For Cd4Te2SeS (Pm), the question is what biaxial strain in the (001) plane gives a mean nearest-neighbour distance of 2.617 Å, within 0.002 Å. Runs at different settings were calculated in UPET 0.3.1 with PET-OMAD-S. It should be kept in mind that runs are possible only at -2.4, -1.2, 0, +1.2 and +2.4 %.

The first run, at +2.4 %, gives 2.646 Å. Because stretching a crystal usually moves its atoms apart, and the value at this point is too high, it makes sense to move to +1.2 %. This run gave 2.635 Å. A linear estimate from the last two runs gives about -0.8 %. The next run is therefore made at -1.2 %, the nearest available setting, and gives 2.616 Å. With this value inside the tolerance, the search is finished.